**Setting the density of In2SbAs (R3m) by biaxial strain in the (11-20) plane**

Which biaxial strain in the (11-20) plane gives In2SbAs (R3m) a density of 5.575 g/cm³? A deviation of up to 0.010 g/cm³ is accepted. The density is calculated with PBEsol in VASP 6.6.1. Calculations can be done for -1.6, -0.8, 0, +0.8 and +1.6 % and for no other setting.

At 0 %, the result is 5.633 g/cm³. Current value: too high. Because stretching a crystal usually lowers its density, we move to +0.8 %. Result: 5.577 g/cm³. This is within the tolerance. The search ends.